We look for a crystal among 10 crystals of four elements whose effective electron mass is 0.29 mₑ, within 0.06 mₑ. The effective electron mass is calculated with PBE, using SIESTA 5.4.2, for one candidate after the other. Earlier calculations give the minimum direct gap for every candidate, as shown in the following table.

```
candidate           minimum direct gap (eV)
Sc2ZrHfO7 (Cmc2_1)                    3.070
MgZnW2O8 (P2)                         3.050
ZrHf2GeO8 (P2)                        3.414
Mg2ZnCdO4 (Cm)                        1.405
Y2ScInN4 (Cm)                         1.349
Sc2Ga3InN6 (Cm)                       1.267
Al2In3BN6 (Cm)                        0.945
YAlIn2O6 (R3)                         2.139
Zn4CdSe4S (R3m)                       0.850
Sr2ZrHfO6 (P2_1/c)                    3.762
```

In earlier results for crystals of four elements, the minimum direct gap and the effective electron mass mostly rise together, so a larger minimum direct gap points to a larger effective electron mass. This guides the choice.

1. A first calculation for Al2In3BN6 gives 0.16 mₑ.
2. That is too low. Moving to a larger minimum direct gap, we take Sc2Ga3InN6, whose minimum direct gap is 1.267 eV. Its result is 0.16 mₑ.
3. The value falls short of the target, so we go to a larger minimum direct gap. For Mg2ZnCdO4 (minimum direct gap 1.405 eV), the result is 0.23 mₑ.

Since this is close enough to 0.29 mₑ, we have found the crystal and stop here after three runs.